I am looking for a crystal among 10 films with (110) faces whose ionisation energy is 5.081 eV, give or take 0.090 eV. Each candidate is calculated separately with HSE06@PBE in GPAW 26.7.0. The crystal structures were relaxed beforehand with r2SCAN. The candidates and their band gaps, taken from earlier calculations, are listed below.

```
candidate     crystal structure             film  band gap (eV)
BaSe(110)             rock salt            6.9 Å          1.903
SiC(110)            zinc blende  4.6 Å, H-capped          3.718
SrS(110)              rock salt           12.7 Å          3.137
ZnSiP2(110)               I-42d            3.8 Å          2.295
ZrO2(110)              I4_1/amd            5.7 Å          5.764
ZnTe(110)           zinc blende           17.5 Å          2.348
CsKF2(110)               P4/mmm            5.7 Å          6.125
AgGaS2(110)               I-42d            4.1 Å          3.640
SrMgSe2(110)             P4/mmm           14.8 Å          1.844
BeS(110)            zinc blende           20.7 Å          3.846
```

My choice follows a trend from earlier results for films with (110) faces: a larger band gap mostly means a higher ionisation energy.

First run: BeS(110), giving 7.064 eV. The value lies above the target, which points to a smaller band gap. The next candidate is SrMgSe2(110), with 1.844 eV, and it yields 5.029 eV. This crystal meets the criterion, so I stopped after two runs.